### Search for a target bulk modulus among crystals of space group R-3m

This section identifies which of 10 crystals of space group R-3m has a bulk modulus of 51.38 GPa, within 6.00 GPa. The bulk modulus is calculated for one candidate at a time with PBE in the unnamed code. Values of mean nearest-neighbour distance for the candidates, obtained in earlier calculations, are collected in the table below.

```
candidate   mean nearest-neighbour distance (Å)
SrCaO2                                   2.4853
SiC                                      1.7614
Mg2Al3InS8                               2.4604
TaV2B6                                   1.9425
SnC                                      1.8898
CuAg3O2                                  1.9653
Ge2SeS                                   2.7553
Ba4CdHgSn2                               3.6652
Li4GaBSb2                                2.7067
KSbS2                                    2.9059
```

The choice of candidates rests on a trend seen in earlier results for crystals of space group R-3m, where a larger mean nearest-neighbour distance mostly comes with a lower bulk modulus. For the first candidate, Ba4CdHgSn2, the calculation gives 24.89 GPa. The value lies below the target. The search therefore moves to KSbS2, with a smaller mean nearest-neighbour distance of 2.9059 Å, and obtains 39.59 GPa. By a linear estimate, the target corresponds to a mean nearest-neighbour distance of about 2.2969 Å. Mg2Al3InS8, whose mean nearest-neighbour distance of 2.4604 Å is nearest among the remaining candidates, yields 74.69 GPa. The last two results, taken on a straight line, point to a mean nearest-neighbour distance of about 2.7563 Å. The closest remaining crystal, Ge2SeS with 2.7553 Å, gives 60.60 GPa. The search ended without a match. The results so far and the rule that guided the search place the wanted crystal at a mean nearest-neighbour distance between 2.7553 Å and 2.9059 Å, but none of the untried candidates lies in that range. The closest result was that of Ge2SeS, at 60.60 GPa.